HgSe (zinc blende): adjusting pressure to obtain a required density

This brief records a search for the pressure that brings the density of HgSe (zinc blende) to 8.349 g/cm³, to within 0.050 g/cm³, using PBE+D4 as implemented in CP2K. Only the settings 0, 2, 4, 6 and 8 GPa are accessible to the calculations.

The search begins at 6 GPa, which gives 8.577 g/cm³. At this stage the result is too high. It is known that pressure raises the density. The search therefore moves to 4 GPa, where the value is 8.343 g/cm³. The target is thereby reached within the tolerance, which ends the search after a total of two runs. An interpolation between the runs places the exact value of 8.349 g/cm³ at approximately 4.05 GPa.